Strain along [100] under uniaxial stress and the density of TaNbRu6 (P4/mmm)

The task is to find the strain along [100] under uniaxial stress that brings the density of TaNbRu6 (P4/mmm) to 12.595 g/cm³. A deviation of up to 0.005 g/cm³ is accepted. We use r2SCAN in VASP. The calculations can be done at -1.5, -0.75, 0, +0.75 and +1.5 % only.

We start at 0 %. The result is 12.551 g/cm³.

The current result is too low. Because stretching a crystal usually lowers its density, the search turned to -1.5 %, which gave 12.594 g/cm³.

The value falls within the tolerance. The search took two runs in all.